Screening crystals that contain aluminium by volume per atom

Looking for a volume per atom of 22.484 Å³ within 0.400 Å³ among 9 crystals that contain aluminium, calculating one candidate at a time with PBEsol in VASP.

We already have the mean atomic mass for all candidates, listed here:

| candidate | mean atomic mass (u) |
|---|---|
| Al2CuAg2 (I4/mmm) | 67 |
| Al3GaSb3N (Cm) | 66 |
| Sc2AlBN4 (P4/mmm) | 23 |
| Al3GaAs3P (Pm) | 51 |
| Al4NiAg2Ir (Pmm2) | 72 |
| AlB2P3 (I-4m2) | 24 |
| AlGaHgSe2 (C2/m) | 91 |
| YAl2 (cubic Laves) | 48 |
| AlInP2 (Pmn2_1) | 51 |

The choice is guided by earlier results for crystals that contain aluminium, where a higher mean atomic mass mostly came with a larger volume per atom.

AlB2P3 goes first and gives 14.207 Å³.

That falls short. Trying a higher mean atomic mass with Al3GaAs3P (51 u) gives 22.214 Å³.

This one fits 22.484 Å³ within the tolerance, so the search ends here after two runs.